A series of PBE calculations in VASP was undertaken to establish the strain along [110] under uniaxial stress at which the minimum direct gap of In2Tl2IBr2Cl (P4mm) lies within 0.007 eV of 1.517 eV. It should be noted that results can be obtained only at -3.6, -2.4, -1.2 and 0 %.

The initial run was made at −3.6 % and produced 1.407 eV. The starting setting was the most extreme one available. Its value fell short of the target. Settings on the far side do not exist, so the search moved the other way. With −2.4 %, the value is 1.465 eV. On a straight-line estimate through the last two results, the target lies at about −1.3 %. The next run was therefore made at −1.2 %, the nearest possible setting, and gave 1.516 eV. The target of 1.517 eV is thus reached at −1.2 %, where the value is 1.516 eV.